This section searches 11 crystals of four elements for a band gap of 0.584 eV, with a tolerance of 0.080 eV. We compute the band gap of one candidate after another with LDA in CP2K 2026.2. The starting point is the formation energy of each candidate, which earlier calculations supply as follows.

| candidate | structure | formation energy (eV/atom) |
|---|---|---|
| Al3Ga3As2N4 | P3m1 | -0.6773 |
| Bi2Sb4Te5Se | P3m1 | -0.1429 |
| ZrTiSe2S2 | P-3m1 | -1.4675 |
| GaIn2BiP2 | P3m1 | -0.1348 |
| ZrTiPb2O6 | I4mm | -2.6556 |
| Al4SbAs2P | P3m1 | -0.4085 |
| Al2GaAs2P | I-4m2 | -0.4803 |
| Sc3Ga2InN6 | C2 | -1.2585 |
| Al8SiGe2C3 | Cm | 0.1464 |
| Y2ScCu3O6 | C2/m | -2.6070 |
| Zn2Cd2SeS3 | P3m1 | -0.7054 |

The choice of the next candidate follows a trend seen in earlier results for crystals of four elements: a higher formation energy mostly comes with a smaller band gap.

1. For Al8SiGe2C3, our first candidate, the calculation yields 0.000 eV.
2. This result is too low, so we turn to a crystal with a lower formation energy: Al2GaAs2P, whose formation energy is -0.4803 eV/atom. It gives 1.361 eV.
3. A linear estimate from the last two results places the target near a formation energy of -0.1225 eV/atom. We take GaIn2BiP2, the closest of those left at -0.1348 eV/atom, and obtain 0.000 eV.
4. From a linear estimate through the last two points, the target requires a formation energy near -0.2831 eV/atom. The nearest remaining candidate is Al4SbAs2P, at -0.4085 eV/atom, which gives 0.584 eV.

After four runs, Al4SbAs2P yields 0.584 eV and so meets the target.